The task is to find the biaxial strain in the (0001) plane that puts the mean nearest-neighbour distance of InBP2 (R3m) at 2.105 Å, with a tolerance of 0.001 Å. We calculate with PET-OMAD-S, using UPET 0.3.1. The available settings are -3.6, -2.4, -1.2 and 0 %. There are no runs at any other setting.

We start at 0 %. That gives 2.118 Å.

Current value: too high. The physics says that stretching a crystal usually moves its atoms apart, so the next setting is -2.4 %, and it yields 2.108 Å.

Draw a straight line through the last two points: it hits the target near -3.1 %. We take -3.6 %, the closest setting, and get 2.105 Å.

That is close enough to 2.105 Å, within the tolerance, so the search ends after three runs.